For WMoTe2Se2 (P-6m2), the density should reach 8.721 g/cm³, give or take 0.020 g/cm³. The setting varied is the biaxial strain in the (0001) plane, and each run uses MACE-MPA-0+D3(BJ) in MACE 0.3.16. Runs are available only at the following settings: -1.2, 0, +1.2 and +2.4 %.

A first run at 0 % yields 8.573 g/cm³. At this point the value is too low. We know that stretching a crystal usually lowers its density. Following that, the next choice is -1.2 %, and the result is 8.728 g/cm³. This result is close enough to the target of 8.721 g/cm³, and the search stops after two runs.